Among 11 crystals of space group I-42d, the aim is to find one whose band gap is 1.22 eV, within 0.20 eV. Each candidate is calculated in turn with r2SCAN using VASP. The candidates and their volume per atom, as found in earlier calculations, are as follows.

| candidate | volume per atom (Å³) |
|---|---|
| Mg2GeO4 | 12.156 |
| MgSiN2 | 10.541 |
| BSi2As | 16.225 |
| InSn3 | 27.389 |
| ZnCuO2 | 11.628 |
| CaSiN2 | 12.019 |
| SiSnAs2 | 24.338 |
| AlCuSe2 | 21.603 |
| AlInP2 | 22.869 |
| SrGeH2O4 | 11.327 |
| BeSiN2 | 8.342 |

Earlier results for crystals of space group I-42d show that those with a larger volume per atom mostly have a smaller band gap. This guides the choice of the next candidate.

The calculation for InSn3, the first candidate, gives 0.00 eV. That is too low, so a crystal with a smaller volume per atom comes next: SiSnAs2, whose volume per atom is 24.338 Å³. It gives 0.00 eV. Since the value is too low, the search turns to a smaller volume per atom, choosing AlInP2 (22.869 Å³). It gives 1.99 eV. The search ended without a match. Judging by the results so far and the rule that guided the search, the wanted crystal should have a volume per atom between 22.869 Å³ and 24.338 Å³, but none of the untried candidates falls in that range. The closest result was that of AlInP2, at 1.99 eV.